**How we picked a crystal by its density of states near the Fermi level from crystals of space group P3m1 that contain sulfur**

We had 13 crystals of space group P3m1 that contain sulfur and wanted one with a density of states near the Fermi level of 0.27 states/eV per atom, give or take 0.03 states/eV per atom. Each candidate took its own PBEsol calculation in CP2K, one after the other. All the crystal structures had been relaxed beforehand with rev-vdW-DF2, and those were the structures the calculations used.

The table below gave the mean atomic mass of each candidate, known before the search started.

| candidate | mean atomic mass (u) |
|---|---|
| NbReSe2S2 | 84 |
| ReMoSe2S2 | 84 |
| Ti3Se5S | 63 |
| TiW2Se3S3 | 83 |
| TiReSe2S2 | 76 |
| MoSnTe2S2 | 89 |
| Ge3Se5S | 72 |
| TaReSe2S2 | 98 |
| ZrNbVS6 | 47 |
| ReSnSe2S2 | 88 |
| Re2Te2SeS | 123 |
| ReSnTe2S2 | 104 |
| Nb2Te2SeS | 92 |

Earlier results for crystals of space group P3m1 that contain sulfur showed that those with a higher mean atomic mass mostly had a higher density of states near the Fermi level. We used that to guide the choice.

The first candidate was MoSnTe2S2, and its density of states near the Fermi level came out as 0.57 states/eV per atom. The value was too high. Next came Ti3Se5S, a crystal with a lower mean atomic mass (63 u), and it gave 0.30 states/eV per atom. That result met the target, and we were done after two runs.